At what share of Ta replaced by In does the density of Ta (bcc) come to 10.431 g/cm³, within 0.500 g/cm³? This is settled by calculations with UPET 0.3.1 using PET-OMAD-S. Only the settings 0, 37.5, 62.5, 75 and 100 % are accessible to the calculations, which restricts the comparison to these points.

At 37.5 %, the initial calculation yields 14.028 g/cm³. The result exceeds the target, but one run alone does not reveal which way to move, so a further calculation at 0 % follows and gives 17.010 g/cm³.

The last two results, joined by a straight line, point to a setting of about 83 %. The nearest one, 75 %, gives 10.257 g/cm³. The result is therefore close enough to the target, and the search concluded after three runs.